Selecting crystals that contain phosphorus by minimum direct gap

Which of 14 crystals that contain phosphorus has a minimum direct gap of 5.598 eV, within 0.200 eV? Candidates are calculated one after another with PBEsol in VASP 6.6.1. The table lists the mean nearest-neighbour distance for each candidate, known from earlier calculations.

| candidate | structure | mean nearest-neighbour distance (Å) |
|---|---|---|
| Al2InP3 | Cm | 2.3921 |
| TaSb2PO10 | Amm2 | 1.7790 |
| BaSnP2O8 | C2/m | 1.6837 |
| Al2Ga4As5P | P3m1 | 2.4268 |
| Ba4BiPSe | I4mm | 3.1016 |
| Ga4Sb2AsP | Cm | 2.4599 |
| Al3Ga2As3P2 | Cm | 2.3919 |
| Al3Ga2As4P | I-4m2 | 2.4326 |
| Al2InBiP2 | Cm | 2.4535 |
| AlIn3As3P | Pm | 2.5082 |
| Y2AsPS8 | I-4m2 | 2.2251 |
| BaPO3 | P2_1/c | 1.7696 |
| MgP2O6 | C2/c | 1.5749 |
| Al3GaInP5 | Imm2 | 2.3858 |

Among crystals that contain phosphorus, a larger mean nearest-neighbour distance has mostly gone with a smaller minimum direct gap in earlier results, and the search uses this to choose.

A first calculation, for Al2InP3, yields 1.723 eV. The value is below the target. A candidate with a smaller mean nearest-neighbour distance, MgP2O6 at 1.5749 Å, gives 5.691 eV. That value meets the target of 5.598 eV, so this crystal is the one looked for.